Which of these 12 crystals that contain strontium has a Young's modulus of 125 GPa, within 3 GPa? We find out by calculating Young's modulus for one candidate after another with PBEsol in the unnamed code. Let's start from what we have: the mean nearest-neighbour distance of every candidate, known from earlier calculations.

```
candidate	structure	mean nearest-neighbour distance (Å)
SrMnTeO6	P312	1.97
SrPbO2	P-3m1	2.55
BaSr2Pt3Sb3	R32	2.89
SrCaAu4O8	I-4	2.07
Ba2SrCaLi4Bi4	C2/m	3.03
SrCdSn2P4	I-4	2.57
SrCd2F6	P-3m1	2.33
SrZnCuGe2	I-4m2	2.65
SrAlGaS4	P4/nbm	2.39
Sr2MgS3	P-3m1	2.82
Sr4MnCuO6	C2/m	2.10
SrZrTi2O6	P4/mmm	2.06
```

In crystals that contain strontium, the trend from earlier results is that the Young's modulus is mostly lower where the mean nearest-neighbour distance is larger. We'll let that guide the choice.

The first candidate is SrZrTi2O6, which gives 167 GPa.

Since the result is above the target, we pick SrAlGaS4 with its larger mean nearest-neighbour distance of 2.39 Å. That gives 59 GPa.

From a straight line through the last two results, the target sits at about 2.19 Å in mean nearest-neighbour distance. Nearest of the remaining candidates is Sr4MnCuO6 (2.10 Å), which gives 125 GPa.

That matches the target of 125 GPa within the tolerance, so this crystal is the one we wanted.